Screening crystals that contain ruthenium by density

Which of 10 crystals that contain ruthenium has a density of 6.133 g/cm³, within 0.200 g/cm³? We calculate the density for one candidate at a time, with LDA in the unnamed code. The mean atomic mass needs no new calculation. The table shows it for each candidate.

```
candidate          mean atomic mass (u)
AlRu (CsCl type)                     64
Ru2AsTe (Pmm2)                      101
LuRu3C (Pm-3m)                       98
FeRuTe4 (P2/m)                      111
VIrRu2O8 (Pm)                        48
Al2CuRu (Cmmm)                       55
BaCaTiRuO6 (Pmmm)                    42
CeRu4P12 (Im-3)                      54
Ru2SN (Pmm2)                         62
Co3RuSi8 (Pm-3m)                     42
```

Earlier data on crystals that contain ruthenium show a trend. Those with a higher mean atomic mass mostly also have a higher density. We let this trend guide the search.

The first candidate is AlRu. Its density comes out as 8.256 g/cm³. Above the target. Next comes BaCaTiRuO6, with a lower mean atomic mass of 42 u. It gives 6.071 g/cm³. This is within the tolerance of the target, and the search stops after two runs.